Searching crystals of space group Fm-3m that contain oxygen for a given bulk modulus

Problem: find a crystal among 12 crystals of space group Fm-3m that contain oxygen with a bulk modulus of 176.59 GPa, within 2.00 GPa. Method: calculate the bulk modulus with MACE-MPA-0 in MACE, candidate by candidate. The table below lists the formation energy of every candidate, taken from earlier calculations.

```
candidate,formation energy (eV/atom)
Ca2TiReO6,-2.66
BaTi2SnO6,-2.79
SrTi2SnO6,-2.83
NaLaTi2O6,-3.16
NaLuZr2O6,-2.91
KSn2BiO6,-1.53
Sr2RuSnO6,-2.07
LuScAl2O6,-3.15
CaTi2SnO6,-2.79
NaNdZr2O6,-3.08
Ca2LiReO6,-2.38
CsLiTa2O6,-2.60
```

Among crystals of space group Fm-3m that contain oxygen, a higher formation energy mostly goes with a lower bulk modulus, according to earlier results. We use this to choose the next candidate.

The search starts with SrTi2SnO6, which gives 183.06 GPa.

To bring the value down, we pick a crystal whose formation energy is higher: Ca2TiReO6, at −2.66 eV/atom. The result is 189.03 GPa.

Contrary to expectation, the result for Ca2TiReO6 lies further from the target. The formation energy is only a rough guide, and we continue. Since the value is too high, we choose Ca2LiReO6, whose formation energy is higher, at −2.38 eV/atom. Its result is 102.66 GPa.

A linear estimate based on the last two results points to a formation energy of about −2.62 eV/atom. We take CsLiTa2O6, whose formation energy of −2.60 eV/atom is closest among those left, and get 177.90 GPa.

No further crystals need to be checked, since this one is within the tolerance of the target.